Crystals with the Heusler structure: looking for a chosen elastic constant C44

Among 12 crystals with the Heusler structure I want to find one with an elastic constant C44 of 79.46 GPa, within 2.00 GPa. The elastic constant C44 is computed with PET-OMAD-S in UPET 0.3.1 for one candidate after another.

From earlier calculations I already know the mean nearest-neighbour distance of each candidate:

```json
[
  {"candidate": "AuPd2Bi", "mean nearest-neighbour distance (Å)": 2.8437},
  {"candidate": "LuInCu2", "mean nearest-neighbour distance (Å)": 2.8027},
  {"candidate": "LiZn2Ru", "mean nearest-neighbour distance (Å)": 2.5656},
  {"candidate": "Ni2AgSn", "mean nearest-neighbour distance (Å)": 2.6325},
  {"candidate": "HfInAu2", "mean nearest-neighbour distance (Å)": 2.8967},
  {"candidate": "MgCdAg2", "mean nearest-neighbour distance (Å)": 2.8498},
  {"candidate": "Ta2ZnMo", "mean nearest-neighbour distance (Å)": 2.7546},
  {"candidate": "Li2InAg", "mean nearest-neighbour distance (Å)": 2.7690},
  {"candidate": "LiMg2Pt", "mean nearest-neighbour distance (Å)": 2.7545},
  {"candidate": "HfAlAu2", "mean nearest-neighbour distance (Å)": 2.8306},
  {"candidate": "LiGa2Pd", "mean nearest-neighbour distance (Å)": 2.6331},
  {"candidate": "HfGaAu2", "mean nearest-neighbour distance (Å)": 2.8336}
]
```

I rely on a pattern seen earlier for crystals with the Heusler structure: those with a larger mean nearest-neighbour distance mostly show a lower elastic constant C44.

Starting with Ta2ZnMo, I get 76.58 GPa. Too low, then. I move to LiMg2Pt, whose mean nearest-neighbour distance is smaller at 2.7545 Å, and get 53.89 GPa. The result for LiMg2Pt moved away from the target, against the rule of thumb, so the mean nearest-neighbour distance is not all that matters. I carry on with the search. Since the value lies below the target, I choose a crystal with a smaller mean nearest-neighbour distance. This is Ni2AgSn (2.6325 Å), which gives 80.19 GPa. This is close enough to the target of 79.46 GPa, so I stop here with this crystal after three runs.